We want to find the biaxial strain in the (110) plane at which Cs2SnCl6 (Fm-3m) has a density of 3.18 g/cm³, to within 0.01 g/cm³. The calculations are done with PBE in the unnamed code. Each run must use one of the settings -3, -2, -1 and 0 %. Other settings are not available.

We start at -1 % and obtain 3.22 g/cm³. Known from physics: stretching a crystal usually lowers its density. With the current value too high, the search moves to 0 % and obtains 3.18 g/cm³. The target is reached within the tolerance after two runs, and the search is complete.